We want to find the pressure at which HfO2 (P2_1/c) has a lattice parameter c of 5.2595 Å, give or take 0.0070 Å. To find it, we run PBE in SIESTA. Runs exist for 0, 2.5, 5 and 7.5 GPa. Those are the only settings we can pick from.

Starting at 0 GPa, the result is 5.3422 Å. The value so far is too high. We know that pressure usually shortens the lattice parameters, so the next setting should lie on the side that corrects this. That points to 2.5 GPa, which gives 5.3068 Å.

A straight line through the last two results hits the target at roughly 5.8 GPa. The nearest setting to that is 5 GPa, which gives 5.2574 Å. This result is within the tolerance, which ends the search.